# Locating the biaxial strain in its plane at which NiSe (single layer) attains a given film height

To establish the biaxial strain in its plane that gives NiSe (single layer) a film height of 2.57 Å (tolerance 0.01 Å), a series of SevenNet-0 calculations was performed with SevenNet. Runs are available at 0, +1, +2 and +4 % and at no other settings.

An initial calculation at +2 % returned 2.69 Å.

As this exceeds the target and the direction of change was not yet known, we performed a further calculation at +4 %, which yielded 2.57 Å. The result is within the tolerance, and no further runs were needed. In total the search took two runs.